### How the pressure controls the density of Li2SbH2Cl (Pm)

For Li2SbH2Cl (Pm), where does the density hit 3.674 g/cm³, to within 0.060 g/cm³, as we vary the pressure? We find out with PBE in GPAW 26.7.0. What we have to work with is a fixed set of settings, namely 0, 2.5, 5 and 7.5 GPa.

The first run is at 0 GPa, and it comes out at 2.513 g/cm³. The value so far is too low, and since pressure raises the density, the next setting to try is 5 GPa, which gives 3.337 g/cm³. Drawing a straight line through the last two points puts the target near 7.0 GPa, so we go to 7.5 GPa, the closest available setting, and get 3.673 g/cm³. That result is within the tolerance, and the search ends.